Search over biaxial strain in its plane for Cu2WS4 (single layer). Target mean nearest-neighbour distance: 2.2537 Å ± 0.0007 Å. Method PBEsol, program VASP. Runs are possible only at 0, +1, +2 and +4 %.

At 0 % the result is 2.2503 Å. As stretching a crystal usually moves its atoms apart, a value that is too low calls for a step toward +1 %. That run gives 2.2534 Å. This is within tolerance of the target, so the search ends.